In this example we had 10 crystals that contain sodium and wanted to find one with a net spin moment per atom of 0.747 μB, within 0.020 μB. We calculated the net spin moment per atom with PBEsol in VASP 6.6.1, one candidate at a time. The volume per atom of each candidate was already known from earlier calculations. We listed these values in the table below.

| candidate | volume per atom (Å³) |
|---|---|
| KNaMn2Fe2As4 (Cmm2) | 18.3 |
| NaVSe2 (R-3m) | 20.3 |
| Na2CuF4 (P2_1/c) | 12.2 |
| NaLaRu2O6 (P4/mmm) | 11.7 |
| NaMo2O4 (I4_1/amd) | 11.5 |
| NaDyPd6O8 (Pm-3) | 11.7 |
| NaCrSe2 (R-3m) | 20.2 |
| NaSr6LiIr2O12 (R32) | 13.6 |
| NaCoO2 (Pmmn) | 9.5 |
| NaMnO2 (P-1) | 10.7 |

From earlier results we knew that, for crystals that contain sodium, the net spin moment per atom mostly rose with the volume per atom. So when we needed a larger net spin moment per atom, we looked at candidates with a larger volume per atom.

As the first candidate we took NaCoO2. The result was 0.160 μB.

Too low. We moved to a crystal with a larger volume per atom and chose NaCrSe2, at 20.2 Å³. Its result was 0.750 μB.

This crystal met the target of 0.747 μB within the tolerance, so we stopped.